# Selecting from crystals of space group Cm by formation energy

Among 12 crystals of space group Cm, we look for a formation energy of −1.047 eV/atom within 0.030 eV/atom, computing each candidate with r2SCAN+D4 in VASP.

For each candidate, the volume per atom is known from earlier calculations. The table lists these values.

\begin{tabular}{lr}
\hline
candidate & volume per atom (Å³) \\
\hline
Al5InAs5P & 23.0 \\
Al4PN3 & 12.5 \\
GaSb3Te2S4 & 26.4 \\
GaSb3Te2Se4 & 28.3 \\
MgCd2Te2Se & 32.0 \\
GaSb3Te2Se2S2 & 27.6 \\
Al5GaAs5P & 22.2 \\
Al4SbN3 & 14.7 \\
Al5SbAs5P & 23.3 \\
Si2TeS3 & 28.1 \\
Al4AsN3 & 12.9 \\
Si2Te3S & 33.5 \\
\hline
\end{tabular}

Among crystals of space group Cm, a larger volume per atom mostly goes with a higher formation energy, according to earlier results. We use this to pick the next candidate.

Candidate one is Si2TeS3, which yields −0.598 eV/atom. This is too high, so we take a crystal with a smaller volume per atom next: Al4SbN3, whose volume per atom is 14.7 Å³. It gives −0.837 eV/atom. The result lies above the target. We move to a smaller volume per atom and choose Al4PN3 (12.5 Å³), which yields −1.187 eV/atom. A linear estimate from the last two results places the target near a volume per atom of 13.4 Å³. We take Al4AsN3, the closest remaining candidate at 12.9 Å³, and obtain −1.057 eV/atom. The result lies within the tolerance. We take this crystal as the answer and end the search.